## Search for the share of Hf replaced by Zr at which HfWN2 (P-6) reaches a given density

For HfWN2 (P-6), the share of Hf replaced by Zr is varied until the density comes to 12.86 g/cm³ within 0.20 g/cm³. Runs use VASP with PBE. Runs are possible only at 0, 33.3, 66.7 and 100 %.

Run 1 at 0 %: 13.89 g/cm³. The first run used an end of the available range and gave a value above the target. Only settings on one side remain, so 33.3 % is run next. It gives 12.77 g/cm³. The run at 33.3 % gives 12.77 g/cm³, which meets the target of 12.86 g/cm³. The search took two runs. Interpolated setting for exactly 12.86 g/cm³: about 30.6 %.